# The transverse strain of GeO2 (rutile) as a function of strain along [110] under uniaxial stress

Using r2SCAN in the unnamed code, we search for the strain along [110] under uniaxial stress at which GeO2 (rutile) has a transverse strain of 0.23 %, to within 0.02 %. Calculations are available only at -2, -1, +1 and +2 %.

We begin at +1 %, which gives −0.10 %.

The value so far is too low. Since a crystal that is stretched in one direction usually shrinks across it, the next run used −1 %, which gave 0.11 %.

A straight line through the last two runs reaches the target at about −2.1 %. The nearest available setting, −2 %, gives 0.24 %.

This result lies within the tolerance, which ends the search after three runs.